Which of 11 crystals that contain sulfur has a band gap of 0.46 eV, within 0.09 eV? We calculate the band gap one candidate at a time with PBEsol in FLEUR. Before these calculations, each structure was relaxed with r2SCAN. Known values of mean atomic mass for all candidates are given below.

```
candidate   structure  mean atomic mass (u)
ScAg2SbS4        P2/m                    64
SnSF2          P4/mmm                    47
SnPb3Se2S2       Pmm2                   120
Pb5SeS4          C2/m                   124
Be4S3O          P-43m                    19
Zr6FeTeS          P-6                    85
LiInS2          I-42d                    46
Sc2SeS           R-3m                    50
Ca2AlAgS4       I-42m                    43
CdPbSeS          P3m1                   108
Li2YScS4         C2/m                    34
```

Among crystals that contain sulfur, a higher mean atomic mass has mostly gone with a smaller band gap in earlier results, and this guides the search.

We start with LiInS2, whose band gap comes out as 2.13 eV. To lower the result, the next candidate has a higher mean atomic mass: CdPbSeS at 108 u, yielding 0.46 eV. This crystal is the one sought, and the search ends.